Finding the share of Nb replaced by Ta that gives NbN (I4_1md) the wanted longitudinal speed of sound

At which share of Nb replaced by Ta does the longitudinal speed of sound of NbN (I4_1md) reach 7.09 km/s, within 0.10 km/s? We answer this with SevenNet-0 calculations in SevenNet. We pick the answer from 0, 25, 50, 75 and 100 %, because those are the only settings we can run.

We begin with 25 %, which gives 7.27 km/s.
The value is too high. With only one run we cannot tell the direction, so a second run at 50 % follows and gives 6.77 km/s.
No setting reaches 7.09 km/s within the tolerance. The target lies between the results for 25 % and 50 %, but neither comes close enough. The closest is 25 %, with 7.27 km/s. A straight line between the two results reaches 7.09 km/s at about 34 %.